Which of 10 crystals of two elements has a Drude plasma energy of 2.828 eV, within 0.200 eV? We calculate the Drude plasma energy one candidate at a time with r2SCAN in VASP.

We start from the Fermi velocity of the candidates, which earlier calculations provide and the following table shows.

```json
[
  {"candidate": "LaMg", "structure": "CsCl type", "mean Fermi velocity (×10⁵ m/s)": 3.47},
  {"candidate": "CsS2", "structure": "I4/mmm", "mean Fermi velocity (×10⁵ m/s)": 1.91},
  {"candidate": "NbPt", "structure": "NiAs type", "mean Fermi velocity (×10⁵ m/s)": 3.83},
  {"candidate": "Ca2N", "structure": "R-3m", "mean Fermi velocity (×10⁵ m/s)": 5.21},
  {"candidate": "MoP", "structure": "WC type", "mean Fermi velocity (×10⁵ m/s)": 6.42},
  {"candidate": "NbRu2", "structure": "I4/mmm", "mean Fermi velocity (×10⁵ m/s)": 4.56},
  {"candidate": "Cu2Pt", "structure": "I4/mmm", "mean Fermi velocity (×10⁵ m/s)": 8.48},
  {"candidate": "NbCu", "structure": "NiAs type", "mean Fermi velocity (×10⁵ m/s)": 3.01},
  {"candidate": "Cu2Ir", "structure": "I4/mmm", "mean Fermi velocity (×10⁵ m/s)": 3.96},
  {"candidate": "NbW", "structure": "Cmmm", "mean Fermi velocity (×10⁵ m/s)": 7.21}
]
```

Among crystals of two elements, a higher Fermi velocity mostly goes with a higher Drude plasma energy, according to earlier results. This guides our choice of candidates. A first calculation for NbW yields 8.047 eV. The value lies above the target, so the next candidate has a lower Fermi velocity: CsS2 at 1.91 ×10⁵ m/s, giving 2.306 eV. A linear estimate from the last two results suggests a Fermi velocity of roughly 2.39 ×10⁵ m/s. The closest remaining candidate is NbCu (3.01 ×10⁵ m/s), which yields 2.813 eV. That matches the target 2.828 eV within the tolerance, and the search stops at this crystal after three runs.